We want to find the biaxial strain in the (0001) plane at which TiSiC2 (P3m1) attains a mean nearest-neighbour distance of 1.9262 Å, to within 0.0007 Å. This is done with a series of calculations using PBEsol in Quantum ESPRESSO 7.5. A run is possible at each of -0.8, 0, +0.8 and +1.6 %, and these are the only settings we can use.

The search opens with a run at 0 %, and the result is 1.9205 Å. The result up to this point is too low. It is known that stretching a crystal usually moves its atoms apart, so the setting has to be shifted accordingly, and with +1.6 % the calculation gives 1.9278 Å. The results at 0 % and +1.6 % fall on either side of the target. A run at +0.8 %, in between, yields 1.9244 Å. In the end, no setting qualifies. The target of 1.9262 Å falls between the results for the adjacent settings +0.8 % and +1.6 %, and both lie outside the tolerance. The closest result belongs to +1.6 %, namely 1.9278 Å, and linear interpolation between the two indicates that the target would be met at about +1.22 %.

The following table brings together all of these runs and keeps them in the order in which they were made.

```
strain (%)  mean nearest-neighbour distance (Å)
0                                        1.9205
1.6                                      1.9278
0.8                                      1.9244
```